This study searches 8 films that contain barium for a work function of 3.5 eV within 0.1 eV. Each candidate is evaluated in turn with PBEsol as implemented in VASP. Earlier calculations provide the mean nearest-neighbour distance for every candidate, as summarised in the following table.

```
candidate         crystal structure                     film  mean nearest-neighbour distance (Å)
BaMg2Tl(110)                Heusler                    8.1 Å                                 3.25
BaRu2As2(101)                     –   8 Å, As at the surface                                 2.59
BaSrBi(100)                  I4/mmm                   10.2 Å                                 3.42
Ba2Bi2Se3O2(010)               C2/m                    6.2 Å                                 2.44
BaFe2As2(101)                I4/mmm                    3.7 Å                                 2.51
Ba2Bi(100)                   I4/mmm                    7.8 Å                                 3.53
BaSrCuO4(001)                     –  12 Å, Ba at the surface                                 2.11
BaNi2As2(101)                I4/mmm                    3.8 Å                                 2.43
```

Among films that contain barium, previous calculations show that a larger mean nearest-neighbour distance generally accompanies a smaller work function. The selection is informed by this correlation.

For the first candidate, Ba2Bi(100), the calculated work function is 2.6 eV. The result is below the target, so BaRu2As2(101), with a smaller mean nearest-neighbour distance of 2.59 Å, is calculated next and gives 4.2 eV. With the value too high, a larger mean nearest-neighbour distance is sought, and BaMg2Tl(110) (3.25 Å) is selected. It returns 3.1 eV. On the basis of the results obtained and the rule guiding the search, the sought crystal is expected to have a mean nearest-neighbour distance between 2.59 Å and 3.25 Å. None of the remaining untested candidates falls within this interval, and the search therefore ends without a match after three runs. The closest result was obtained for BaMg2Tl(110), at 3.1 eV.